**A search among crystals of three elements for a chosen minimum direct gap**

Calculations with LDA in VASP were made, one candidate at a time, to find which of 12 crystals of three elements reached a minimum direct gap of 0.837 eV, within 0.100 eV.

Before the search, the formation energy of every candidate was available from earlier work, and these values were tabulated as follows.

```
candidate	formation energy (eV/atom)
MgZnO2 (R3m)	-2.34
Al2GaN3 (P6_3mc)	-1.43
AlBiO3 (R3c)	-2.53
Si3SnO8 (P3)	-2.72
AlGa4As5 (I-4)	-0.35
Al6As5P (P3m1)	-0.49
Si3Ge3N8 (P-6)	-0.92
SrAu2Se4 (I4_1/a)	-0.62
NaLi2Bi (Heusler)	-0.57
BeCd2Se3 (Cc)	-0.61
In7AsP6 (R3m)	-0.21
TiGeO3 (cubic perovskite)	-2.36
```

In selecting candidates, I relied on the trend found earlier for crystals of three elements: those with a higher formation energy mostly showed a smaller minimum direct gap.

The first candidate was Al2GaN3, whose minimum direct gap came out as 3.394 eV. Since the result was too high, the next candidate was chosen with a higher formation energy. This was AlGa4As5 (−0.35 eV/atom), which gave 0.806 eV. This was the crystal that had been sought, and the search ended there.